**Locating a required density among crystals that contain magnesium**

Task: search 13 crystals that contain magnesium for a density of 4.56 g/cm³ within 0.09 g/cm³, running MACE-MPA-0 in MACE 0.3.16 for one candidate at a time. Known beforehand is the mean atomic mass of every candidate:

| candidate | structure | mean atomic mass (u) |
|---|---|---|
| Mg2ZnCdO4 | Pm | 36 |
| MgCd2Se3 | I-4m2 | 81 |
| Mg2CdO3 | P3m1 | 35 |
| MgZn3O4 | Pmmm | 36 |
| MgZn2Se3 | Immm | 65 |
| MgZnSi2Sb4 | I-4 | 79 |
| MgIn4P4O | P-43m | 62 |
| CaMg9FeCo | P-6m2 | 31 |
| MgZnTe2 | P-4m2 | 86 |
| SrMgO2 | P4/mmm | 36 |
| MgZn3Si4N8 | P1 | 28 |
| Mg3SiGe2P3N3 | P31m | 32 |
| Mg2Ge2As3P | C2 | 56 |

Earlier results for crystals that contain magnesium show mean atomic mass and density mostly rising together: a higher mean atomic mass, a higher density. The next candidate is chosen accordingly. We start with Mg2CdO3: 4.22 g/cm³. The result is below the target, so we move to a higher mean atomic mass and take Mg2ZnCdO4, at 36 u. Result: 4.53 g/cm³. This crystal meets the tolerance and ends the search.